We search for the thickness of a film with (11-20) faces that brings the work function of TaNbN2 (P-6m2) to 4.498 eV, with a tolerance of 0.008 eV. Each run uses LDA in GPAW 26.7.0. The choice of settings is limited to 4.4, 5.8, 7.3 and 8.8 Å.

We start at 4.4 Å and obtain 4.232 eV.

The first result, taken at an end of the range, was too low. This leaves only one direction open. Running with 7.3 Å gives 4.500 eV. The value is close enough to the target, so the search ends after two runs.